At which biaxial strain in the (0001) plane does the density of TiSiC2 (P6_3mc) come to 3.67 g/cm³, to within 0.01 g/cm³? Calculations with PET-OMAD-S in UPET are used to find out. Settings other than -2, -1, 0, +1 and +2 % cannot be run.

The first run, at +1 %, gives 3.53 g/cm³. So far the value is too low. It is known that stretching a crystal usually lowers its density. The next setting is therefore -1 %, which gives 3.61 g/cm³. The linear estimate is -2.5 %. The next run is therefore at -2 %, and it gives 3.66 g/cm³. The result is within the tolerance, so no further runs are needed. Total: three runs.

The following table lists all runs in chronological order.

```
strain (%)  density (g/cm³)
1                      3.53
-1                     3.61
-2                     3.66
```